The search looked for a linear thermal expansion coefficient at 300 K of 26.85 ×10⁻⁶/K, within 0.70 ×10⁻⁶/K, among 9 crystals that contain magnesium. Each candidate was calculated in turn in VASP at the PBEsol level. Values of formation energy from earlier calculations were available for all candidates and are given below.

```
candidate      structure  formation energy (eV/atom)
MgZnAg2          Heusler                       −0.17
YMg2B6              R-3m                       −0.28
NaMg5              P-62m                        0.06
Na4MgZn3As4        I-42m                       −0.46
Mg8Si3Ge           Pm-3m                       −0.19
Mg2Cd               Cmcm                       −0.09
MgTe         zinc blende                       −0.82
MgS            rock salt                       −1.49
MgNi2Sb          Heusler                       −0.27
```

The choice of candidates followed earlier results for crystals that contain magnesium, in which a higher formation energy mostly came with a larger linear thermal expansion coefficient at 300 K.

YMg2B6 was calculated first. Its linear thermal expansion coefficient at 300 K was 7.42 ×10⁻⁶/K. The value lay below the target, so NaMg5, with a higher formation energy (0.06 eV/atom), followed. It gave 26.79 ×10⁻⁶/K. This was the crystal sought, and the search ended after two runs.